### Tuning the band gap of HfZn2SnO6 (R3) by varying the biaxial strain in the (11-20) plane

To find the biaxial strain in the (11-20) plane at which HfZn2SnO6 (R3) has a band gap of 2.81 eV (within 0.01 eV), I ran LDA calculations in SIESTA. Before these calculations, the structures had been relaxed with PBEsol. We can run the calculations at -2.4, -1.2, 0, +1.2 and +2.4 % and at no other setting.

A first calculation at 0 % returns 2.75 eV. The value is below the target. With a single point the direction is unknown, so I tried +2.4 % next, which gives 2.51 eV.

The direction was wrong. A run on the other side, at -2.4 %, gives 2.84 eV. The target lies between the results at -2.4 % and 0 %, so the next run is at -1.2 %, between the two. It gives 2.81 eV. With this result inside the tolerance, the search is complete after four runs.